This report tracks a search among 17 crystals of space group Pm for a maximum zone-centre phonon frequency without LO shift of 694 cm⁻¹ within 20 cm⁻¹, using PET-OMat-S in UPET, one candidate per run.

The table lists the mean nearest-neighbour distance of each candidate as obtained in earlier calculations.

```
candidate    mean nearest-neighbour distance (Å)
NiPt7Si8                                  2.4018
Nb2CoCu                                   2.6188
Pd2SiGe                                   2.4876
In2NiCu4Ag                                2.6233
In2CuAg3Sn2                               2.8164
ScAl2GaN4                                 1.9271
Zr2HfMoSi4                                2.5684
PdPt3Si2Ge2                               2.4742
Ni2Pd2SiGe3                               2.4168
TaNb2V3N6                                 2.1178
Zn5HgS6                                   2.3709
Ti2Co3PtSi2                               2.3890
NiPd2PtGe4                                2.4718
Al2In2SbAs3                               2.5526
GeSn5N8                                   1.9981
Zn7HgTe7Se                                2.6515
In3BAs4                                   2.3906
```

The choice is guided by earlier results for crystals of space group Pm: there, a larger mean nearest-neighbour distance mostly means a lower maximum zone-centre phonon frequency without LO shift.

The first candidate is Zn7HgTe7Se, with a maximum zone-centre phonon frequency without LO shift of 190 cm⁻¹. Too low. We move to a smaller mean nearest-neighbour distance and take GeSn5N8 (1.9981 Å), which gives 777 cm⁻¹. A straight line through the last two results meets the target at a mean nearest-neighbour distance of about 2.0905 Å, so we calculate TaNb2V3N6, the nearest remaining at 2.1178 Å, and get 702 cm⁻¹. This crystal fits the target within tolerance, so the search stops here.